For SiO2 (I4_1/amd), the strain along [001] under uniaxial stress that gives a minimum optical phonon frequency of 331.0 cm⁻¹, within 0.5 cm⁻¹, is sought with PBEsol calculations in VASP. Only the settings -2, -1, 0, +1 and +2 % are available for runs.

At 0 %, the result is 336.2 cm⁻¹. Too high so far. With a single run the direction is unknown, so +2 % is tried next: 331.0 cm⁻¹. This is within tolerance of the target, 331.0 cm⁻¹, and the search ends after two runs.